At which biaxial strain in the (10-10) plane does the volume per atom of KNO3 (R3m) come to 15.024 Å³, within 0.010 Å³? The question is addressed by calculations with r2SCAN, carried out in VASP. Because the runs were restricted to -0.5, 0, +0.5 and +1 %, intermediate settings are not considered here.

Starting at 0 %, the calculation returns 14.933 Å³. Given that stretching a crystal usually gives it more volume, and that the present value is too low, the setting +0.5 % follows. Its result is 15.022 Å³. In total two runs were needed, as this result falls within the tolerance.